**Y2ScAlO6 (P-6m2): adjusting pressure to reach a given mean nearest-neighbour distance**

At what pressure does Y2ScAlO6 (P-6m2) have a mean nearest-neighbour distance of 2.017 Å, to within 0.002 Å? I find out with calculations in SevenNet, using SevenNet-l3i5. Calculations can be done at 0, 3, 6 and 9 GPa and at no other settings.

A first calculation at 0 GPa yields 2.030 Å.

The value so far is too high. Since pressure usually brings the atoms closer together, I move to 3 GPa, which gives 2.018 Å. The result falls inside the tolerance, and I stop the search at this point.